For Fe3Co (Cmmm), the strain along [010] under uniaxial stress is varied until the density of states near the Fermi level lies within 0.003 states/eV per atom of 0.822 states/eV per atom. The density of states near the Fermi level at each setting is calculated with LDA in SIESTA 5.4.2. The structures had been relaxed with PBE before these calculations. Runs are available only at -3, -1.5, 0, +1.5 and +3 %.

At 0 %, the starting point, the result is 0.855 states/eV per atom. Too high, but one run gives no direction. A second run at -1.5 % yields 0.881 states/eV per atom. A linear estimate from the last two runs puts the target near +1.9 %. The closest setting available is +1.5 %, and it yields 0.830 states/eV per atom. The step helped but did not suffice. At +3 %, further along, the result is 0.813 states/eV per atom. The search ends without a match. Results for +1.5 % and +3 %, adjacent settings, lie on either side of 0.822 states/eV per atom, both outside the tolerance. The nearest is +1.5 % at 0.830 states/eV per atom. Interpolating linearly gives about +2.2 %.